Screening crystals of three elements for a wanted Debye temperature

Among 16 crystals of three elements, one with a Debye temperature of 555 K (tolerance 20 K) is sought. Each candidate is calculated in turn with RPBE in SIESTA 5.4.2. Known volumes per atom of the candidates, from earlier calculations:

| candidate | volume per atom (Å³) |
|---|---|
| TiAlRu2 (Heusler) | 14.389 |
| SiGe2Sn (P-4m2) | 26.984 |
| In2AsP (P3m1) | 29.141 |
| Al2SbAs (P-4m2) | 27.458 |
| Sc3InN4 (P4/mmm) | 12.226 |
| Mg2TeS (R3m) | 29.845 |
| Sc3GaC (Pm-3m) | 18.495 |
| In4Sb3As (P-43m) | 36.213 |
| HfNbCl6 (Fm-3m) | 30.255 |
| TaWMo2 (P2/m) | 16.686 |
| In3AsP2 (Imm2) | 28.715 |
| SrZrO3 (cubic perovskite) | 14.910 |
| HfNbC2 (P4/mmm) | 12.068 |
| NaAuHg (P-6m2) | 22.771 |
| Hf2SN2 (P6_3/mmc) | 14.633 |
| RbNiF3 (cubic perovskite) | 14.722 |

In earlier results for crystals of three elements, volumes per atom and Debye temperatures mostly move in opposite directions, a larger volume per atom going with a lower Debye temperature. This guides the choice.

The first run, for Sc3InN4, gives 690 K. To come down, the search turns to a larger volume per atom: Sc3GaC (volume per atom 18.495 Å³) yields 570 K. So this crystal is the one sought.